The pressure is varied until the minimum direct gap of RbNaO (P4/nmm) comes to 3.3 eV, within 0.1 eV. The runs use HSE06@PBE in GPAW. The structures were relaxed with a different method, PBEsol, before these calculations. The available settings are 0, 1.5, 3 and 6 GPa, and no others can be run.

The first run, at 0 GPa, gives 2.3 eV. An end setting was tried first, and the value it gave lies below the target. The remaining candidates are therefore all on one side. 1.5 GPa is next and yields 2.6 eV. A straight line through the last two runs reaches the target at about 5.0 GPa. The nearest available setting is 6 GPa, which gives 3.3 eV. This is within the tolerance, and the search ends after three runs.